The question is simple: for which strain along [100] under uniaxial stress does the volume per atom of CaMnSnO4 (Imma) come to 14.396 Å³, within a margin of 0.008 Å³? Calculations with MACE-MPA-0 in MACE supply the answer. The calculations can only be run at a fixed set of settings, however: 0, +1, +2 and +3 %.

The opening run is made at +1 % and returns 14.370 Å³.

At this point the value is too low. It is well established that stretching a crystal usually gives it more volume, so +3 % is the sensible next step. It gives 14.447 Å³.

A linear estimate from the last two runs points to roughly +1.7 %, so the next run is at +2 %, the nearest available, giving 14.411 Å³.

Neither +1 % nor +2 % will do, although the target of 14.396 Å³ sits between their results. These are neighbouring settings, so nothing in between is available. The best that can be offered is +2 %, at 14.411 Å³, while a linear estimate places the ideal setting near +1.6 %.